### Searching crystals of space group Cmc2_1 for a target band gap

The aim here is to find, among 13 crystals of space group Cmc2_1, one with a band gap of 3.29 eV to within 0.20 eV. Each candidate gets its own r2SCAN+rVV10 calculation in the unnamed code, one after the other.

From previous calculations we know the mean nearest-neighbour distance for every candidate. Here they are:

| candidate | mean nearest-neighbour distance (Å) |
|---|---|
| GaInSeS2 | 2.3546 |
| CrH2O2 | 1.1834 |
| Hf2GeN2O3 | 1.9715 |
| NbAlO4 | 1.8248 |
| Cu2GeSe2S | 2.2912 |
| AlIn2N3 | 2.0170 |
| SnPbO2 | 2.1417 |
| Hf3CoNiSi3 | 2.4281 |
| MoP2 | 2.2648 |
| ZnPbF4 | 2.0690 |
| Ga3AsN2 | 2.0450 |
| Si2N2O | 1.6623 |
| TaAlO4 | 1.8316 |

Previous calculations on crystals of space group Cmc2_1 show a pattern: where the mean nearest-neighbour distance is larger, the band gap is mostly smaller. This steers our choice.

1. The search opens with Cu2GeSe2S. Its band gap is 0.34 eV.
2. Too low. Going to a smaller mean nearest-neighbour distance, we tried NbAlO4 (1.8248 Å) and got 3.43 eV.

With that, we have found the crystal we wanted, and no further candidates need checking.